**Locating a target density within crystals of space group Im-3m**

The question is which of 16 crystals of space group Im-3m has a density equal to 4.890 g/cm³ to within 0.400 g/cm³. Candidates are calculated one after another with PBE, using VASP.

The mean atomic mass of each candidate is already known and is listed below.

| candidate | mean atomic mass (u) |
|---|---|
| GeS3 | 42.2 |
| LaO4 | 40.6 |
| W3Si | 144.9 |
| Ta4Ga | 158.7 |
| ZnS3 | 40.4 |
| Tb4S | 133.6 |
| HfB3 | 52.7 |
| GaH6 | 10.8 |
| TiGe4 | 67.7 |
| GeP4 | 39.3 |
| NaRu3W4 | 132.7 |
| Ba4Er | 143.3 |
| As | 74.9 |
| HfAs3 | 100.8 |
| Ga4P | 62.0 |
| Cd4Te | 115.4 |

Earlier results for crystals of space group Im-3m show that those with a higher mean atomic mass mostly have a higher density. This guides the choice of candidates.

1. The search begins with Cd4Te, which gives 5.617 g/cm³.
2. Since the value exceeds the target, the search moves to a lower mean atomic mass. As, at 74.9 u, gives 5.252 g/cm³.

This crystal is the one sought, and the search ends.